### Finding the biaxial strain in the (110) plane at which Si5GeN8 (I-4) attains a chosen mean nearest-neighbour distance

I sought the biaxial strain in the (110) plane at which the mean nearest-neighbour distance of Si5GeN8 (I-4) reaches 1.7567 Å within 0.0010 Å, using SevenNet-l3i5+D3(BJ) calculations in SevenNet. Calculations can be carried out only at the following settings: -2, -1, 0, +1 and +2 %.

The first run, at -1 %, gave 1.7389 Å.
It is known that stretching a crystal usually moves its atoms apart. As my value so far was too low, I moved to 0 %, where the calculation gave 1.7473 Å.
A linear estimate from the last two runs places the target near +1.1 %. I therefore ran at +1 %, the closest setting available, and obtained 1.7537 Å.
This step went the right way but fell short, so the next run used +2 %. It gave 1.7594 Å.
For the adjacent settings +1 % and +2 %, the results enclose 1.7567 Å but remain outside the tolerance. I found the closest agreement for +2 %, with 1.7594 Å. Linear interpolation between +1 % and +2 % suggests that the target corresponds to about +1.5 %.